For Ag2S (Cmcm), the minimum direct gap is to be brought to 1.047 eV, within 0.007 eV, by choice of biaxial strain in the (001) plane. Each run is a calculation with PBEsol in ABINIT. Admissible settings: -2.4, -1.6, -0.8 and 0 %. No intermediate values can be computed.

A first calculation at 0 % returns 0.967 eV. The first run used a setting at one end of the range, and its value was too low. Only settings on one side remain, so the next run uses -1.6 %. It gives 1.050 eV. The result lies within the tolerance, and the search stops here, after two runs. Interpolation between the runs gives about -1.542 % for exactly 1.047 eV.